Setting the strain along [010] under uniaxial stress so that GeSnBi4Te8 (Cm) has the required density

Problem: at which strain along [010] under uniaxial stress does the density of GeSnBi4Te8 (Cm) reach 7.200 g/cm³, to within 0.005 g/cm³? This is answered by calculations with rev-vdW-DF2 in VASP 6.6.1. We may carry out runs at -1.5, 0, +1.5 and +3 % and at no intermediate or additional settings.

At 0 % the result is 7.264 g/cm³. So far the result is too high, and stretching a crystal usually lowers its density. This points to +3 %, where we obtain 7.197 g/cm³. The result agrees with the target of 7.200 g/cm³ within the tolerance, so no further runs are needed. By interpolation, the setting for exactly 7.200 g/cm³ is about +2.87 %.